To find which of 13 crystals of two elements reaches a volume per atom of 10.4 Å³ within 0.7 Å³, we ran BLYP+D3(BJ) calculations in VASP, one candidate at a time.

We used the known mean atomic mass of the candidates, listed here.

```json
[
  {"candidate": "FePt", "structure": "P4/mmm", "mean atomic mass (u)": 125},
  {"candidate": "Fe2Ge", "structure": "P6_3/mmc", "mean atomic mass (u)": 61},
  {"candidate": "HfH3", "structure": "Cu3Au type", "mean atomic mass (u)": 45},
  {"candidate": "AlHg", "structure": "zinc blende", "mean atomic mass (u)": 114},
  {"candidate": "PtS2", "structure": "CdI2 type", "mean atomic mass (u)": 86},
  {"candidate": "HfSi2", "structure": "Cmcm", "mean atomic mass (u)": 78},
  {"candidate": "ZrB2", "structure": "P6/mmm", "mean atomic mass (u)": 38},
  {"candidate": "CdS", "structure": "zinc blende", "mean atomic mass (u)": 72},
  {"candidate": "BiTe", "structure": "R-3m", "mean atomic mass (u)": 168},
  {"candidate": "TiC", "structure": "WC type", "mean atomic mass (u)": 30},
  {"candidate": "MgO", "structure": "rock salt", "mean atomic mass (u)": 20},
  {"candidate": "WC", "structure": "Cmmm", "mean atomic mass (u)": 98},
  {"candidate": "ZnS", "structure": "zinc blende", "mean atomic mass (u)": 49}
]
```

We used a trend from earlier results for crystals of two elements: those with a higher mean atomic mass mostly have a larger volume per atom.

1. We started with BiTe, which gave 32.7 Å³.
2. This was too high, so a crystal with a lower mean atomic mass came next: ZnS, whose mean atomic mass is 49 u. It gave 19.6 Å³.
3. Since the result was too high, we chose MgO, with a lower mean atomic mass (20 u). Its result was 9.1 Å³.
4. Joining the last two results by a straight line gave a mean atomic mass of about 24 u. We took TiC, the nearest remaining candidate at 30 u, and got 10.4 Å³.

It was within the tolerance, so this crystal was the one sought and the search stopped.